Target density: a search among crystals of space group R-3m

Which of the 17 crystals of space group R-3m has a density of 10.32 g/cm³, to within 0.40 g/cm³? The density is calculated for one candidate at a time with EAM in LAMMPS 22 Jul 2025.

The mean atomic mass of each candidate is already known and is listed below.

| candidate | mean atomic mass (u) |
|---|---|
| Fe3Co2 | 57.1 |
| CuAg | 85.7 |
| Co2Ni4Pd | 65.6 |
| Ni4Pt | 86.0 |
| Ta2Mo3 | 129.9 |
| Ni2Cu5 | 62.2 |
| PtW | 189.5 |
| MgAl | 25.6 |
| Al4Ag | 43.2 |
| CoCu | 61.2 |
| TiW3 | 149.8 |
| TiW | 115.9 |
| NiCu | 61.1 |
| Cu3Pd2 | 80.7 |
| Co3Pd2 | 77.9 |
| CoAu | 128.0 |
| FeCo2Ni4 | 58.4 |

Earlier results for crystals of space group R-3m show that those with a higher mean atomic mass mostly have a higher density, and this guides the choice of the next candidate. The first candidate is TiW3, with a calculated density of 15.31 g/cm³. The result lies above the target. We therefore move to a lower mean atomic mass and try Ni4Pt (86.0 u), which gives 12.28 g/cm³. A linear estimate from the last two results suggests a mean atomic mass of roughly 44.7 u. The nearest remaining candidate is Al4Ag, at 43.2 u, which yields 4.31 g/cm³. From the last two results, a linear estimate places the target at about 75.5 u in mean atomic mass. Among those left, Co3Pd2 is nearest, with 77.9 u, and returns 10.06 g/cm³. With this result inside the tolerance, the crystal sought has been found.